Here is the search for a minimum direct gap of 1.06 eV, within 0.10 eV, among 15 crystals that contain antimony. Each candidate was calculated in turn with HSE06 in VASP. The table below collects the volume per atom of the candidates from earlier calculations.

| candidate | structure | volume per atom (Å³) |
|---|---|---|
| Mg3SbN | Pm-3m | 16.319 |
| RhSbS | P2_13 | 18.183 |
| Al2GaSb3 | Imm2 | 29.244 |
| SbNO | Cc | 20.892 |
| NbRuSb | half-Heusler | 19.102 |
| LiLuRhSb | F-43m | 17.413 |
| B2SbP | P-4m2 | 14.473 |
| TlSbF8 | Amm2 | 14.042 |
| Al2SbAs | P3m1 | 26.009 |
| InSb | wurtzite | 35.035 |
| Al5Sb3Te3 | Pmm2 | 30.940 |
| MgSnSbP | I2_12_12_1 | 29.253 |
| InSb | zinc blende | 35.017 |
| HfIrSb | half-Heusler | 20.531 |
| GaHgSbTe | R3m | 31.799 |

To choose, I relied on what earlier results show for crystals that contain antimony: where the volume per atom is larger, the minimum direct gap is mostly smaller.

I started with Al2GaSb3, which gave 1.65 eV.

That is too high, so the next candidate needed a larger volume per atom: InSb (zinc blende), with 35.017 Å³. It gave 0.33 eV.

A linear estimate from the last two results gives a volume per atom of about 31.824 Å³. The nearest candidate still left was GaHgSbTe (31.799 Å³), which gave 0.19 eV.

With GaHgSbTe, the value went the wrong way despite the rule of thumb. The volume per atom evidently isn't the whole story. With the result too low, MgSnSbP came next because of its smaller volume per atom (29.253 Å³). It gave 1.08 eV.

Since this is within the tolerance, this crystal is the answer, found after four runs.